We sought, among 10 crystals that contain tantalum, a crystal with a formation energy of −0.16 eV/atom to within 0.03 eV/atom. Candidates were calculated one after another with PBE+rVV10L using VASP 6.6.1.

The mean nearest-neighbour distance of each candidate, known from earlier calculations, is listed in the following table.

| candidate | structure | mean nearest-neighbour distance (Å) |
|---|---|---|
| TaWTe2Se2 | P3m1 | 2.64 |
| Ta2Re3 | R-3m | 2.74 |
| TaS2 | R3m | 2.48 |
| TiTaW2 | P4/mmm | 2.78 |
| Ta2Mo3 | R-3m | 2.75 |
| TaNbMoP3 | P-6 | 2.50 |
| TaNbW2 | P4/mmm | 2.80 |
| TaMoN2 | Pmm2 | 2.20 |
| Ta2Ni3Ru3 | Pmmm | 2.64 |
| TaWMoP3 | P-6 | 2.47 |

Earlier results establish a tendency within crystals that contain tantalum: those with a larger mean nearest-neighbour distance mostly have a higher formation energy. The candidates were chosen with this in mind.

The search started with TaS2, whose formation energy comes out as −1.12 eV/atom.

As the result falls short of the target, we turned to a crystal with a larger mean nearest-neighbour distance, namely TaNbW2 (2.80 Å), which yields −0.07 eV/atom.

Fitting a straight line to the last two points, the target corresponds to a mean nearest-neighbour distance near 2.77 Å. TiTaW2, at 2.78 Å, is the nearest candidate left and yields 0.00 eV/atom.

The value for TiTaW2 departs further from the target, against the expected trend, so the mean nearest-neighbour distance evidently does not determine the outcome alone. With the value above the target, the search moved to Ta2Re3, a crystal with a smaller mean nearest-neighbour distance (2.74 Å), which gives −0.18 eV/atom.

This crystal thus satisfies the target of −0.16 eV/atom within the tolerance and is the one sought.